Our goal is a crystal with an electron affinity of 2.37 eV, within 0.10 eV, chosen from 13 films that contain bismuth. The calculations use PBE in Quantum ESPRESSO 7.5, and we run them for one candidate at a time.

For each candidate, the mean nearest-neighbour distance is already known from earlier calculations. The table that follows lists them.

\begin{tabular}{lrrr}
\hline
candidate & crystal structure & film & mean nearest-neighbour distance (Å) \\
\hline
BiAsO4(001) & I4\_1/a & 5.9 Å & 1.847 \\
Ba2InBi(110) & Amm2 & 7.2 Å & 3.356 \\
NbSi2BiO8(100) & I-4m2 & 3.4 Å & 1.719 \\
NaBiO2(001) & C2/c & 9.6 Å & 2.185 \\
BiF3(001) & Pnma & 7.6 Å & 2.271 \\
AgBiS(010) & Pnma & 4.4 Å & 2.460 \\
LiBiO3(11-20) & R-3c & 10.9 Å & 1.970 \\
AlInBi2(11-20) & R-3m & 4.3 Å & 2.831 \\
Bi2TeO2(101) & I4/mmm & 7.7 Å & 2.377 \\
Rb2KBi(0001) & – & 12 Å, K at the surface & 3.796 \\
GaBiO3(001) & C2/m & 6.9 Å & 2.054 \\
KBiO3(11-20) & R-3c & 6.0 Å & 2.195 \\
LaBiS3(11-20) & P3m1 & 9.2 Å & 2.662 \\
\hline
\end{tabular}

Among films that contain bismuth, a larger mean nearest-neighbour distance mostly goes together with a smaller electron affinity, as earlier results show. This gives us a useful hint for choosing the next candidate.

First we take AlInBi2(11-20), for which the electron affinity is 4.15 eV.

The result is above the target. Moving to a larger mean nearest-neighbour distance leads to Ba2InBi(110), whose mean nearest-neighbour distance is 3.356 Å. The calculation gives 2.58 eV.

To bring the value down, a crystal with a larger mean nearest-neighbour distance is needed. Rb2KBi(0001), with a mean nearest-neighbour distance of 3.796 Å, gives 2.30 eV.

This falls within the tolerance, so the search is complete after three runs, and this crystal is our answer.